# Tuning the minimum direct gap of GaIn3P4 (Pmm2) by biaxial strain in the (001) plane

The question is at which biaxial strain in the (001) plane the minimum direct gap of GaIn3P4 (Pmm2) comes to 0.64 eV to within 0.01 eV. It is answered by calculations with PBEsol in VASP. The protocol allows calculations at -1.5, 0, +1.5 and +3 % and at no intermediate or further settings.

At 0 % the first result is 0.72 eV. Above target, direction unknown. Second run at +3 %: 0.48 eV. A straight line through the last two runs reaches the target at about +1.0 %. The nearest available setting is +1.5 %, which gives 0.64 eV. With this result inside the tolerance, the search is concluded.